The goal is a crystal with a band gap of 2.2 eV, within 0.1 eV. The candidates are 9 crystals that contain silver. We compute them one after another with HSE06@PBE in GPAW 26.7.0. All structures had been relaxed with PBEsol before these calculations.

The mean atomic mass is already known for every candidate, as listed below.

\begin{tabular}{lr}
\hline
candidate & mean atomic mass (u) \\
\hline
K4Ag2BiAs (Amm2) & 82.00 \\
KAl2AgF8 (Cmmm) & 29.41 \\
K2LaAgCl6 (Fm-3m) & 53.77 \\
Ag3AsS3 (R3c) & 70.67 \\
AgAsF4 (Pmn2\_1) & 43.13 \\
CsKInAgCl6 (P4/nmm) & 60.74 \\
AlInAg2Te4 (I-4) & 108.49 \\
Ba2LaAg5Te6 (C2/m) & 122.75 \\
K2AgAs (Cmcm) & 65.25 \\
\hline
\end{tabular}

In earlier results for crystals that contain silver, a higher mean atomic mass usually accompanies a smaller band gap. Candidates are chosen with this in mind.

1. AgAsF4 is calculated first. The result is 4.1 eV.
2. Since the value is above the target, we try K4Ag2BiAs, with a higher mean atomic mass of 82.00 u. This gives 1.6 eV.
3. By a linear estimate, the target corresponds to a mean atomic mass of about 72.67 u. Ag3AsS3, at 70.67 u, is the nearest remaining choice. It yields 1.7 eV.
4. The value lies below the target, so we move to a lower mean atomic mass. CsKInAgCl6 has 60.74 u and gives 2.2 eV.

It matches 2.2 eV within the tolerance. The search ends after four runs.